A crystal with a chosen minimum direct gap among crystals that contain selenium

Which of 10 crystals that contain selenium has a minimum direct gap of 0.787 eV, within 0.020 eV? Each candidate is calculated in turn. The calculations use PBE in CP2K 2026.2. Before these calculations, the structures had been relaxed with rVV10. Known values of the mean atomic mass for the candidates are these.

```
candidate	structure	mean atomic mass (u)
WMo3Te6Se2	Imm2	116.27
W2TeSe3	P-3m1	122.03
MoTeSe	P-3m1	100.84
WTeSe	P-3m1	130.14
SnSe	Pnma	98.84
WMoSe3S	P3m1	91.46
WMo3Te3Se5	P3m1	104.11
WMo3Te4Se4	Imm2	108.16
W3MoTeSe7	Cm	110.66
Pt4SeS3O4	P3m1	84.96
```

Earlier results cover crystals that contain selenium. In them, a larger minimum direct gap usually accompanies a higher mean atomic mass. That trend guides which candidate comes next. First candidate: W2TeSe3. The calculation gives 1.244 eV. That is too high. The next candidate has a lower mean atomic mass. It is MoTeSe, with a mean atomic mass of 100.84 u. It gives 1.138 eV. The result is above the target. So a crystal with a lower mean atomic mass comes next: Pt4SeS3O4, at 84.96 u. It yields 0.727 eV. The last two results suggest, on a straight line, a mean atomic mass of about 87.28 u. The nearest candidate still open is WMoSe3S (91.46 u). Its result is 0.791 eV. It matches the target of 0.787 eV. The search stops after four runs.